We want to find the strain along [1-100] under uniaxial stress at which the effective hole mass of W4Te3Se5 (P3m1) reaches 1.00 mₑ, within 0.01 mₑ. To answer this, we run RPBE calculations in SIESTA. Before these calculations, the structures were relaxed with a different method, PBE+D3(BJ). Calculations can be run only at the settings -1.5, -1, -0.5 and 0 %.

We start with 0 % and obtain 0.94 mₑ. Since the first run sat at an extreme setting and gave too low a value, only one direction is left to search. The next run used −0.5 %. It gave 0.98 mₑ. That step helped, though not enough, so we continue to −1 %. The result there is 1.00 mₑ. This is within the tolerance, so the search ends here.